Finding the biaxial strain in the (001) plane that gives NiAg4PdSn2 (Pm) a target volume per atom

The aim here is to find the biaxial strain in the (001) plane at which NiAg4PdSn2 (Pm) has a volume per atom of 17.79 Å³, within 0.01 Å³, using SevenNet-0 calculations in SevenNet 0.13.0. Calculations can be carried out only at 0, +1, +2 and +3 %, so any answer is restricted to these settings.

The first run, at 0 %, gives 17.66 Å³. At this point the result is too low. It is known that stretching a crystal usually gives it more volume, so the search moves to +1 %, obtaining 17.71 Å³. A linear estimate from the last two results puts the target at roughly +2.6 %, so the next run is at +3 %. It gives 17.89 Å³. A straight line through the last two runs reaches the target at about +1.9 %. The nearest available setting is +2 %, which gives 17.78 Å³. At +2 % the result, 17.78 Å³, lies within tolerance of the target of 17.79 Å³, and the search ends after four runs.